Searching crystals that contain zirconium for a target formation energy

We screened 12 crystals that contain zirconium for a formation energy of -1.05 eV/atom, within 0.10 eV/atom, by calculating one candidate at a time with r2SCAN in GPAW.

Prior calculations supplied the mean nearest-neighbour distance for the candidates, which is tabulated as follows.

| candidate | mean nearest-neighbour distance (Å) |
|---|---|
| Zr3TiPd4Sn4 (P-43m) | 2.72 |
| ZrSi (Pnma) | 2.60 |
| ZrHf2NbSi4 (Pmm2) | 2.66 |
| ZrAl2PbO6 (R32) | 1.97 |
| ZrHfCN (Cm) | 2.29 |
| Zr2CN (R-3m) | 2.32 |
| ZrZnCu2Se3S (P1) | 2.37 |
| ZrNi (Cmcm) | 2.64 |
| Zr4SeC2S (P-3m1) | 2.43 |
| ZrN (rock salt) | 2.29 |
| Ba4Zr2HfTiO12 (I4mm) | 2.22 |
| Ba2ZrSnO6 (Fm-3m) | 2.25 |

Among crystals that contain zirconium, a larger mean nearest-neighbour distance had mostly gone with a higher formation energy in earlier results, and this was used to select the next candidate.

For Zr3TiPd4Sn4, calculated first, the formation energy came out as -0.81 eV/atom. Since the value exceeded the target, the next candidate was chosen with a smaller mean nearest-neighbour distance. The calculation for ZrHf2NbSi4 (2.66 Å) yielded -0.46 eV/atom. Against the expected tendency, ZrHf2NbSi4 gave a value further from the target. The mean nearest-neighbour distance was therefore not the only factor, and the search went on. Since the value exceeded the target, the next candidate was chosen with a smaller mean nearest-neighbour distance. The calculation for ZrSi (2.60 Å) yielded -0.99 eV/atom. The search among crystals ended here, as this candidate matched the target within the tolerance.